## Finding a crystal with a set effective electron mass among crystals that contain aluminium

Target: an effective electron mass of 0.30 mₑ, with a tolerance of 0.03 mₑ. Candidates: 9 crystals that contain aluminium. Each is calculated in turn with PBE in SIESTA.

We start from the band gap of each candidate, known from earlier calculations:

```
candidate	band gap (eV)
ScAl2Ga2N5 (P1)	1.9
Y2ScAlO6 (R3)	4.6
AlInCdO4 (R3m)	0.9
ScAl2Ga2N5 (P-1)	2.1
SrAl2SnO6 (P-3m1)	1.0
La5AlO9 (P3m1)	2.3
AlGaCd3SnO8 (Cm)	0.5
BaTiAl2O6 (P4/mmm)	0.4
YAlF6 (P4/mmm)	6.4
```

Earlier results for crystals that contain aluminium show that those with a larger band gap mostly have a larger effective electron mass. We use this to guide the choice.

1. The calculation for ScAl2Ga2N5 (P1), our first candidate, gives an effective electron mass of 0.41 mₑ.
2. That result is too high, so a crystal with a smaller band gap comes next: SrAl2SnO6, whose band gap is 1.0 eV. It gives 0.36 mₑ.
3. The value is above the target. A smaller band gap is therefore sought, and AlGaCd3SnO8 (0.5 eV) is calculated next, giving 0.16 mₑ.
4. Drawing a straight line through the two latest results gives a band gap of about 0.8 eV. We take AlInCdO4, at 0.9 eV the closest of those left, and get 0.20 mₑ.

The search ends here without a match. Going by the results so far and the rule that guided the search, the crystal we want should have a band gap between 0.9 eV and 1.0 eV, but none of the untried candidates falls in that range. The closest result came from SrAl2SnO6, at 0.36 mₑ.